Which of 14 crystals that contain cobalt has a maximum zone-centre phonon frequency without LO shift of 408.00 cm⁻¹, within 8.00 cm⁻¹? Candidates are calculated one by one, using PET-OMat-S in UPET. Previous calculations provide the mean nearest-neighbour distance for each candidate, as follows.

```
candidate,structure,mean nearest-neighbour distance (Å)
Co2RhRu,C2/m,2.57
Co2Ni,I4/mcm,2.27
CoSb2,Pa-3,2.57
Y2AlCo2As,P4mm,2.59
FeCoPt2,F-43m,2.64
Co2Pd2SiGe,Pm,2.36
CoCu2Ag,P4/mmm,2.55
LaCo2Si,R-3m,2.49
CoNi2RuSi8,P4/mmm,2.34
TiAl2CoPt2,Amm2,2.60
Ti3CoSi3Ge,Pm,2.46
Co4SiGe7,C2,2.44
AlCo2Mo,Heusler,2.55
Ti3Co,P4/mmm,2.65
```

For crystals that contain cobalt, previous results indicate that the maximum zone-centre phonon frequency without LO shift is mostly lower where the mean nearest-neighbour distance is larger. The choice of the next candidate follows this trend. The first calculation, for FeCoPt2, yields 175.75 cm⁻¹. The value falls short of the target. We therefore moved to CoNi2RuSi8, whose mean nearest-neighbour distance is smaller at 2.34 Å, and obtained 408.61 cm⁻¹. This is the crystal sought, and the search ends after two runs.